I search 9 crystals of four elements for a density of 6.598 g/cm³, within 0.100 g/cm³. Each candidate gets its own PBE calculation in SIESTA 5.4.2.

Here is the known mean atomic mass of every candidate.

| candidate | mean atomic mass (u) |
|---|---|
| LaFeBi2O6 (R3) | 70.9 |
| Sr2TaSnO6 (P4/mmm) | 57.1 |
| Sr2HfRuO6 (C2/m) | 55.1 |
| ZrTiVN3 (I4mm) | 38.7 |
| Co2Ni2Si3Ge (Pm) | 49.0 |
| SnPb6Te6Se (R3m) | 157.6 |
| KLiMoO4 (Cm) | 29.4 |
| MgCu2SnS4 (I-4) | 49.8 |
| Ba2ZrTiO6 (Pmm2) | 51.0 |

For crystals of four elements, earlier results show the mean atomic mass and the density mostly rising together. I use this to pick the next candidate.

ZrTiVN3 goes first, at 6.164 g/cm³.

The value is too low. Next is MgCu2SnS4, with a higher mean atomic mass of 49.8 u, and it gives 3.869 g/cm³.

MgCu2SnS4 breaks the rule of thumb and lands further from the target. The mean atomic mass is only part of it. Since the result lies below the target, I pick LaFeBi2O6, whose mean atomic mass is higher at 70.9 u. It gives 7.593 g/cm³.

A linear estimate places the target at a mean atomic mass near 65.3 u. Among the remaining crystals, Sr2TaSnO6 with 57.1 u is closest. It gives 6.576 g/cm³.

This lies within the tolerance, so the search ends with this crystal after four runs.